## Searching among crystals with the zinc-blende structure for a given band gap

The question is which of 12 crystals with the zinc-blende structure has a band gap of 2.2 eV to within 0.1 eV. The band gap is obtained candidate by candidate from LDA calculations in VASP 6.6.1.

The table below gives the mean atomic mass of each candidate, which is already known.

\begin{tabular}{lr}
\hline
candidate & mean atomic mass (u) \\
\hline
MgS & 28.18 \\
AlAs & 50.95 \\
PbSe & 143.09 \\
CdTe & 120.00 \\
SnSe & 98.84 \\
AlP & 28.98 \\
HgSe & 139.78 \\
ZnS & 48.72 \\
HfGe & 125.56 \\
AgI & 117.39 \\
BN & 12.41 \\
TiB & 29.34 \\
\hline
\end{tabular}

To decide which candidate to try, we rely on earlier results for crystals with the zinc-blende structure, in which those with a higher mean atomic mass mostly have a smaller band gap. Beginning with HfGe, we find a band gap of 0.1 eV. As this falls short, the next choice is AlAs, whose mean atomic mass of 50.95 u is lower, and its result is 1.3 eV. The value is too low. A lower mean atomic mass should help, so we take BN, whose mean atomic mass is 12.41 u, and obtain 4.4 eV. On a straight line through the last two points, the target corresponds to a mean atomic mass of about 39.76 u. We therefore take ZnS, whose mean atomic mass of 48.72 u is the closest left, and obtain 2.2 eV. This crystal satisfies the target of 2.2 eV, which ends the search.